A target Young's modulus among elemental crystals

We have 10 elemental crystals and want one whose Young's modulus is 497.4 GPa, plus or minus 20.0 GPa. One candidate at a time, we calculate it with optB88-vdW in SIESTA.

Earlier calculations give us the mean nearest-neighbour distance for each candidate. They are collected here:

| candidate | mean nearest-neighbour distance (Å) |
|---|---|
| C (diamond) | 1.561 |
| Ag (hcp) | 2.930 |
| Li (bcc) | 2.950 |
| Te (P3_121) | 2.990 |
| Au (hcp) | 2.937 |
| Ir (fcc) | 2.748 |
| Pm (fcc) | 3.603 |
| Te (Pm-3m) | 3.227 |
| Li (fcc) | 3.033 |
| La (fcc) | 3.702 |

The choice is guided by earlier results for elemental crystals, in which a larger mean nearest-neighbour distance mostly came with a lower Young's modulus.

1. We start with C, and its Young's modulus comes out at 1069.0 GPa.
2. The value is above the target, so we move to Ir, with its larger mean nearest-neighbour distance of 2.748 Å. It gives 491.0 GPa.

Since the result is within the tolerance of the target value, this is the crystal we wanted.